For W2Se3S (P3m1), what strain along [1-100] under uniaxial stress gives a volume per atom of 19.28 Å³ within 0.01 Å³? Calculations with PBE+D3(BJ), done in VASP 6.6.1, will tell us. Keep in mind that the search is limited to the settings -1, -0.5, 0, +0.5 and +1 %, because runs can only be carried out at these.

We begin at 0 % and obtain 19.22 Å³.

The result so far is too low. Since stretching a crystal usually gives it more volume, the next setting should lie on the side that corrects this, so we ran +1 %, which gave 19.35 Å³.

Drawing a straight line through the last two results, we expect the target near +0.46 %. We take the closest setting we can, +0.5 %, and get 19.28 Å³.

That is close enough to the target of 19.28 Å³, and no further runs were needed. In total the search took three runs.